Among 11 sheets that contain zinc, which one has an ionisation energy of 10.399 eV? The tolerance is 0.200 eV. Candidates are calculated one after another with HSE06 in VASP. All calculations start from structures that PBEsol had already relaxed.

The band gap of each candidate is known from earlier calculations. The values are listed below.

<table>
<tr><th>candidate</th><th>band gap (eV)</th></tr>
<tr><td>ZnBiSbTe4</td><td>0.8</td></tr>
<tr><td>ZnTe</td><td>1.9</td></tr>
<tr><td>ZnCdF4</td><td>6.3</td></tr>
<tr><td>ZnCdCl4</td><td>5.7</td></tr>
<tr><td>ZnGa2Se4</td><td>1.5</td></tr>
<tr><td>ZnH2O2</td><td>3.8</td></tr>
<tr><td>ZnGa2S4</td><td>2.4</td></tr>
<tr><td>ZnGa2O4</td><td>2.3</td></tr>
<tr><td>ZnCdI4</td><td>3.2</td></tr>
<tr><td>ZnCdBr4</td><td>4.7</td></tr>
<tr><td>CaZnCl4</td><td>5.9</td></tr>
</table>

Earlier results for sheets that contain zinc show that those with a larger band gap mostly have a higher ionisation energy. This trend guides the choice of candidates.

The first candidate is ZnCdCl4. Its ionisation energy comes out as 8.738 eV.

The value is below the target. The next candidate needs a larger band gap. ZnCdF4 has 6.3 eV and gives 10.461 eV.

This matches the target of 10.399 eV within the tolerance. It is the crystal that was sought.